Calculations with PBE+U in VASP 6.6.1 serve to find the strain along [100] under uniaxial stress that brings the band gap of CaTiO3 (I4/mcm) to 2.78 eV, to within 0.01 eV. Geometries come from a separate, earlier relaxation with PBE. Calculations are available only at 0, +0.75, +1.5 and +2.25 %, so the answer must be chosen from these settings.

At 0 %, the starting point, the result is 2.85 eV.

A value above the target at the extreme first setting leaves only the settings on one side. Of these, +1.5 % comes next and yields 2.79 eV.

The result is within the tolerance, which ends the search after two runs.